I looked for one of 11 crystals of space group I4_1/a with a linear thermal expansion coefficient at 300 K of 4 ×10⁻⁶/K within 1 ×10⁻⁶/K, calculating the candidates one by one with PBEsol in VASP.

Earlier calculations already give us the shear modulus for every candidate, listed here:

```
candidate  shear modulus (GPa)
CaWO4                       29
NaIO4                       16
WPbO4                       25
BaWO4                       25
HfGeO4                     100
GeSnO4                      56
MoPbO4                      27
RbTcO4                       9
ZrGeO4                      92
BiVO4                       49
SrWO4                       32
```

Among crystals of space group I4_1/a, a higher shear modulus usually goes with a smaller linear thermal expansion coefficient at 300 K, at least in earlier results. That steered which candidates I picked.

1. The first candidate was SrWO4, with a linear thermal expansion coefficient at 300 K of 12 ×10⁻⁶/K.
2. That is too high, so the next candidate had a higher shear modulus: BiVO4, at 49 GPa. It gave 11 ×10⁻⁶/K.
3. Since the result is above the target, I picked GeSnO4, whose shear modulus is higher, at 56 GPa. It came out at 7 ×10⁻⁶/K.
4. With the result too high, I turned to ZrGeO4, which has a higher shear modulus (92 GPa), and obtained 4 ×10⁻⁶/K.

So this is the crystal in question, and the search ended after four runs.